Aim of this experiment: find the biaxial strain in the (0001) plane that brings the in-plane stress of AlGaIn2O6 (R3) to 3.95 GPa (tolerance 0.80 GPa). Method: PET-OMat-S, as implemented in UPET. The runs can only be carried out at the following settings: -2, -1, +1 and +2 %.

Run 1 is made at −2 %. Result: −8.18 GPa. Known from physics: more stretching needs more tensile stress. With the current value too low, the search moves to +1 % and obtains 3.79 GPa. The target is reached within the tolerance after two runs, and the search is complete.